Goal: find which of 9 crystals that contain sulfur has a maximum zone-centre phonon frequency without LO shift of 350.7 cm⁻¹, within 7.0 cm⁻¹. We calculate the maximum zone-centre phonon frequency without LO shift one candidate at a time with PET-MAD-S 1.6+D3(BJ) in UPET.

Known mean atomic mass values for the candidates:

| candidate | structure | mean atomic mass (u) |
|---|---|---|
| Al4Se3S | P3m1 | 47.11 |
| Nb2Sn3S10 | C2/m | 57.50 |
| Na2TaNbS6 | Fm-3m | 51.22 |
| SnSeS | P3m1 | 76.58 |
| Ga4Tl4Se7S | Pm | 105.08 |
| SnS2 | CdI2 type | 60.94 |
| Hg5Se2S3 | R3m | 125.71 |
| Hg4Se3S | Pm | 133.92 |
| Sn4SeS7 | Pm | 64.85 |

Earlier work on crystals that contain sulfur suggests a rule of thumb: where the mean atomic mass is higher, the maximum zone-centre phonon frequency without LO shift is mostly lower. We follow it here.

1. Run 1 is Ga4Tl4Se7S, and the maximum zone-centre phonon frequency without LO shift comes out as 277.2 cm⁻¹.
2. Below target. Next is SnSeS, with a lower mean atomic mass (76.58 u). Result: 322.7 cm⁻¹.
3. Drawing a straight line through the two latest points suggests a mean atomic mass near 59.04 u. So next is Nb2Sn3S10 (57.50 u): 361.7 cm⁻¹.
4. Going by a linear estimate, the target sits at a mean atomic mass of about 62.88 u. We ran SnS2 (60.94 u), the closest left, and got 353.7 cm⁻¹.

That matches 350.7 cm⁻¹ within the tolerance, so this is our crystal.